**Using pressure to adjust the Fermi velocity of SnGeSiC (Pmm2)**

The goal is a Fermi velocity of 8.9 ×10⁵ m/s for SnGeSiC (Pmm2), with a tolerance of 0.1 ×10⁵ m/s. We vary the pressure and calculate each case with r2SCAN in VASP 6.6.1. A different method, PBE, was used to relax the structures first. Only a fixed set of settings can be run: 0, 4, 8 and 16 GPa.

The search begins at 0 GPa, and this run gives 8.5 ×10⁵ m/s. The opening run, at one extreme of the settings, fell short of the target. Because of this, only settings on one side are left. We try 4 GPa next and obtain 8.9 ×10⁵ m/s. The result lies within the tolerance, so no further runs are needed.